The aim of this series of runs is to find the biaxial strain in the (0001) plane at which the band gap of MoSeS (P-6m2) reaches 0.805 eV, within 0.010 eV. Each run is a PBE+D3(BJ) calculation in GPAW. The settings available for runs are -2, -1, 0, +1 and +2 %, and each run uses exactly one of them.

At 0 %, the starting point, the calculation yields 0.644 eV. Being too low, this first value calls for a second run to find the direction. At +2 % the result is 0.277 eV. Drawing a straight line through the two most recent results puts the target at about −0.9 %. The closest setting that can be used is −1 %, which gives 0.770 eV. Moving in the same direction as before, since the previous step fell short, the next run at −2 % yields 0.799 eV. As this lies within the tolerance of the target, the search ended at this point.